For GaInN2 (R3m), we look for the strain along [0001] under uniaxial stress that gives a volume per atom of 13.679 Å³, accepting a deviation of 0.010 Å³. The runs are done with VASP at the PBEsol level. No settings other than 0, +1.2, +2.4 and +3.6 % can be used for a run.

We start at 0 % and obtain 13.404 Å³. Known from physics: stretching a crystal usually gives it more volume. With the current value too low, the search moves to +2.4 % and obtains 13.577 Å³.

The last two runs, joined by a straight line, point to roughly +3.8 %. At +3.6 %, the nearest setting available, the result is 13.672 Å³. The result is within the tolerance, which completes the search. In total we made three runs.